### A crystal with a target density of states near the Fermi level among crystals of space group R3m

Here the goal is a density of states near the Fermi level of 0.8 states/eV per atom, to within 0.1 states/eV per atom, among 9 crystals of space group R3m. I did the calculations one by one with r2SCAN in GPAW.

From earlier calculations I already had the volume per atom of each candidate:

<table>
<tr><th>candidate</th><th>volume per atom (Å³)</th></tr>
<tr><td>HfMoSiC</td><td>14.28</td></tr>
<tr><td>Cu2AgSn</td><td>15.84</td></tr>
<tr><td>TiTaW5Mo</td><td>16.11</td></tr>
<tr><td>SiSn2Pb</td><td>32.53</td></tr>
<tr><td>ZrMoSiC</td><td>14.52</td></tr>
<tr><td>CrMoSiC</td><td>11.69</td></tr>
<tr><td>TiMoSiC</td><td>13.04</td></tr>
<tr><td>Cu3Ag3Sn2</td><td>16.58</td></tr>
<tr><td>AlBSb2</td><td>23.62</td></tr>
</table>

I chose the next candidate using a trend from earlier results: for crystals of space group R3m, a larger volume per atom mostly means a lower density of states near the Fermi level.

The first run, on Cu3Ag3Sn2, gives 0.2 states/eV per atom.

To bring the value up, CrMoSiC is chosen for its smaller volume per atom (11.69 Å³). Result: 0.8 states/eV per atom.

This crystal is the one I was searching for.